Calculations with r2SCAN+SOC in the unnamed code are carried out on 9 crystals of four elements, one at a time, to find one with a density of 7.0 g/cm³, within 0.1 g/cm³.

For all candidates, the mean atomic mass is available in advance. The values are as follows.

```
candidate,structure,mean atomic mass (u)
Ga3BAs3N,Cm,57.3
Zr4Ti4CuAg3,I4mm,78.6
Ga3SbAsP,P3m1,72.8
Ba3ZnN2O,P4/mmm,74.5
ZrZn4As2N2,P4/mmm,59.0
Al4SbAsP2,R3m,45.8
ZnAlSeN,R3m,46.3
TiTaVN3,P-6,53.6
Cu2ZnSnS4,P-42m,54.9
```

Among crystals of four elements, a higher mean atomic mass has mostly been found together with a higher density in earlier results, and the search is directed accordingly.

The first calculation is carried out for Ba3ZnN2O and yields a density of 5.6 g/cm³. This is too low, so a crystal with a higher mean atomic mass is chosen next: Zr4Ti4CuAg3, with a mean atomic mass of 78.6 u. It gives 7.0 g/cm³. With this result the search is complete after two runs. The crystal matches 7.0 g/cm³ within the tolerance.